Among 13 films with (110) faces, is there one whose electron affinity comes to 4.3 eV, within 0.1 eV? The electron affinity of each candidate is worked out in turn, using r2SCAN in the unnamed plane-wave code. Before any of these values were calculated, the structures were relaxed using PBEsol.

Here are the candidates alongside their band gap, as found in earlier calculations.

```
candidate       crystal structure                    film  band gap (eV)
AlGaInAs3(110)             C222_1                   5.5 Å          0.197
Ga2AsP(110)                 I-42d                  13.7 Å          1.087
Ca3CdO4(110)               P4/mmm                  11.9 Å          2.382
CdTe(110)             zinc blende                   6.9 Å          1.956
Ge3Sn(110)                   C2/m         4.0 Å, H-capped          2.488
NbVO4(110)                 I4_1md                   4.7 Å          0.598
PtSnTe4(110)                 Imma                  11.4 Å          0.179
GeSe2(110)                   Pa-3                   9.6 Å          0.674
Zn2CuGeO4(110)                  –  8 Å, Ge at the surface          1.036
GaCuSe2(110)                I-42d                  13.8 Å          1.191
TiO2(110)                       –  10 Å, O at the surface          1.761
SiGe(110)                    C2/c         9.9 Å, H-capped          1.581
Sc2Si2O7(110)                C2/m                  10.1 Å          4.800
```

The choice is guided by what earlier results show for films with (110) faces: those with a larger band gap mostly have a smaller electron affinity. The first candidate is Ge3Sn(110), with an electron affinity of 3.1 eV. Since the value is below the target, a crystal with a smaller band gap comes next. Ga2AsP(110), whose band gap is 1.087 eV, yields 4.3 eV. That settles it: this is the crystal that meets the target of 4.3 eV.